# The biaxial strain in the (110) plane that gives Si (diamond) a chosen volume per atom

At what biaxial strain in the (110) plane does Si (diamond) have a volume per atom of 20.32 Å³, within 0.04 Å³? rSCAN runs in VASP are used to find out. The available settings are 0, +0.75, +1.5 and +2.25 %, and nothing in between can be run.

Starting at 0 % yields 20.06 Å³. So far the result is too low, and stretching a crystal usually gives it more volume. That points to +1.5 %, which gives 20.54 Å³. From the last two runs, a linear estimate gives roughly +0.81 %. +0.75 % is the nearest setting on offer, and it yields 20.30 Å³. Here the search ends, since the result is within the tolerance.